The aim is to find, among 13 crystals of space group C2/m, a crystal whose band gap is within 0.090 eV of 1.819 eV. Each candidate is calculated in turn with optPBE-vdW in VASP. Values of formation energy for all candidates, taken from earlier calculations, are as follows.

| candidate | formation energy (eV/atom) |
|---|---|
| SrCa2Te3 | -1.7648 |
| Mg2TaN3 | -1.2809 |
| YAl2Cu3O6 | -2.3278 |
| LaScAu2O4 | -2.3620 |
| Sc2InCu3O6 | -2.1416 |
| Y2AlCu3O6 | -2.4452 |
| CoGe | -0.1733 |
| LaInAu2O4 | -1.7181 |
| LaGaAu2O4 | -1.7297 |
| ScIn2Cu3O6 | -1.7114 |
| LaAlAu2O4 | -2.0791 |
| GeO2 | -1.7459 |
| IrGe | -0.1679 |

Earlier results for crystals of space group C2/m show that those with a higher formation energy mostly have a smaller band gap, which guides the choice. LaInAu2O4 comes first and gives 1.274 eV. Since the result is too low, we turn to a lower formation energy and take YAl2Cu3O6 (-2.3278 eV/atom). It gives 1.941 eV. Linearly, the last two results point to a formation energy of about -2.2163 eV/atom. Among the remaining candidates, Sc2InCu3O6 (-2.1416 eV/atom) is closest. It gives 1.737 eV. This crystal matches the target of 1.819 eV within tolerance and is the one sought, found after three runs.